### Co (fcc): setting the density by share of Co replaced by Pt

Sought here is the share of Co replaced by Pt that gives Co (fcc) a density of 20.885 g/cm³ within 0.500 g/cm³. The values come from PET-OMat-S in UPET 0.3.1. At settings other than 0, 12.5, 50, 87.5 and 100 %, no runs can be done.

First run: 87.5 %, giving 19.496 g/cm³.

Since the value is too low and a single run cannot tell the direction, 50 % is tried next, giving 15.686 g/cm³.

The last step led away from the target. Reversing to 100 % gives 20.731 g/cm³.

Target reached: 100 % gives 20.731 g/cm³, close enough to 20.885 g/cm³, after three runs in all.

Below, the runs appear in the sequence in which they were carried out.

```
share replaced (%)	density (g/cm³)
87.5	19.496
50	15.686
100	20.731
```